Looking for the biaxial strain in its plane that gives Sn2TeSe (single layer) a band gap of 0.933 eV (within 0.020 eV). Using PBEsol in FLEUR. Crystal structures: relaxed with HSE06 first. The values here were calculated on those. Settings are limited to -1, 0, +1 and +2 %. Other values cannot be run.

Run 1, at 0 %, gives 0.837 eV.

Too low. One run does not show which way to go. Second run at +1 %: 0.937 eV.

The result is within the tolerance. The search is finished after two runs.

Between the runs, 0.933 eV is reached at about +0.96 % by interpolation.